Which of the crystals that contain lead has the effective electron mass we want

The task is to find, among 11 crystals that contain lead, one with an effective electron mass of 0.465 mₑ, give or take 0.010 mₑ. Candidates are calculated one by one with PBE+D3(BJ) in GPAW. The table that follows sets out the band gap for each candidate, taken from earlier calculations.

| candidate | structure | band gap (eV) |
|---|---|---|
| CdPbO2 | P2_1/m | 0.9 |
| CdPbI4 | P3m1 | 1.9 |
| PbO | P4/nmm | 1.2 |
| SnPbO2 | P4mm | 0.5 |
| ZnPbI4 | P3m1 | 1.4 |
| PbBi4Te7 | P-3m1 | 0.3 |
| HgPbI4 | P3m1 | 1.2 |
| Cd3Pb5O8 | Imm2 | 1.3 |
| Mg3PbO4 | I4mm | 2.7 |
| SiPbCS | R3m | 0.5 |
| ZrGePb2O6 | Amm2 | 2.1 |

Earlier results for crystals that contain lead show that those with a larger band gap mostly have a larger effective electron mass as well, which helps to guide the choice.

For PbO, the first crystal calculated, the effective electron mass is 0.313 mₑ. To bring the value up, the next choice has a larger band gap: CdPbI4, at 1.9 eV, giving 0.508 mₑ. Too high, so we turn to a smaller band gap, choosing ZnPbI4 (1.4 eV), which gives 0.463 mₑ. This crystal is the one the search set out to find.